### HfSeS (P3m1): search over shear strain between [1-100] and [0001] for a target band gap

Target for HfSeS (P3m1): a band gap of 0.32 eV, within 0.01 eV. I change the shear strain between [1-100] and [0001] and calculate each setting with LDA in Quantum ESPRESSO. Runs are possible at 0, +2.25, +4.5 and +6.75 % and at no other setting.

At +2.25 % the result is 0.28 eV. Below target. One run is not enough to choose a direction, so next is +6.75 %, giving 0.20 eV.

A straight line through the last two runs reaches the target at about 0.0 %. The nearest setting available is 0 %, which gives 0.32 eV. Good enough: the result is within tolerance, and I made three runs in total.